Finding a crystal of the right electron affinity among films with (001) faces that contain fluorine

Which of the 9 films with (001) faces that contain fluorine has an electron affinity of 1.24 eV, within 0.20 eV? We calculate the electron affinity of one candidate after another with r2SCAN in the unnamed plane-wave code.

The following table gives the mean nearest-neighbour distance of every candidate, as found in earlier calculations.

```json
[
  {"candidate": "Sr10N5Cl2F3(001)", "crystal structure": "–", "film": "13 Å, Cl at the surface", "mean nearest-neighbour distance (Å)": 2.57},
  {"candidate": "LiAgF4(001)", "crystal structure": "P2_1/c", "film": "4.0 Å", "mean nearest-neighbour distance (Å)": 1.87},
  {"candidate": "Li2TiF6(001)", "crystal structure": "P4_2/mnm", "film": "13.6 Å", "mean nearest-neighbour distance (Å)": 1.89},
  {"candidate": "SrGeF6(001)", "crystal structure": "Fm-3m", "film": "12.6 Å", "mean nearest-neighbour distance (Å)": 1.87},
  {"candidate": "LiCu2F5(001)", "crystal structure": "Cmcm", "film": "14.6 Å", "mean nearest-neighbour distance (Å)": 1.87},
  {"candidate": "NaMgF3(001)", "crystal structure": "Pnma", "film": "5.4 Å", "mean nearest-neighbour distance (Å)": 1.99},
  {"candidate": "Sr10Br2N5F3(001)", "crystal structure": "–", "film": "13 Å, Br at the surface", "mean nearest-neighbour distance (Å)": 2.58},
  {"candidate": "Sr2NF(001)", "crystal structure": "Fd-3m", "film": "13.2 Å", "mean nearest-neighbour distance (Å)": 2.56},
  {"candidate": "RbF(001)", "crystal structure": "rock salt", "film": "5.7 Å", "mean nearest-neighbour distance (Å)": 2.73}
]
```

Among films with (001) faces that contain fluorine, a larger mean nearest-neighbour distance has mostly gone together with a smaller electron affinity in earlier results. This trend, which we apply only within films with (001) faces that contain fluorine, guides our choice.

1. For the first candidate, SrGeF6(001), the calculation gives 2.38 eV.
2. That is too high, so the next candidate should have a larger mean nearest-neighbour distance: NaMgF3(001), with 1.99 Å, which gives 1.63 eV.
3. The value is too high. A larger mean nearest-neighbour distance should help, so we take Sr2NF(001), whose mean nearest-neighbour distance is 2.56 Å, and obtain 1.33 eV.

This is the crystal we were looking for, so the search ends here after three runs.